**Finding a crystal with a given bulk modulus among crystals of space group P-43m that contain antimony**

Which of 11 crystals of space group P-43m that contain antimony has a bulk modulus of 45.78 GPa, within 3.00 GPa? We calculated the bulk modulus one candidate at a time with PET-OMAD-S in UPET. The formation energy of every candidate is available from earlier calculations and is collected here.

```
candidate	formation energy (eV/atom)
Al4SbP3	-0.406
B4Sb3P	0.237
Mg4AgAu3Sb4	-0.389
Ga3InSb4	-0.101
Al4Sb3P	-0.192
Ga4Sb3As	-0.157
In4Sb3P	-0.080
Mg4Cu4SnSb3	-0.270
Ga4Sb3P	-0.156
YSc3Pt4Sb4	-1.189
In4SbAs3	-0.152
```

For crystals of space group P-43m that contain antimony, earlier results show a lower bulk modulus mostly where the formation energy is higher, so this trend guides the search.

Starting with Mg4Cu4SnSb3, we obtain 68.80 GPa. Too high, so a higher formation energy was needed next. In4Sb3P, with a formation energy of -0.080 eV/atom, yields 47.17 GPa. The target, 45.78 GPa, is thus matched within the tolerance, and the search ends with this crystal after two runs.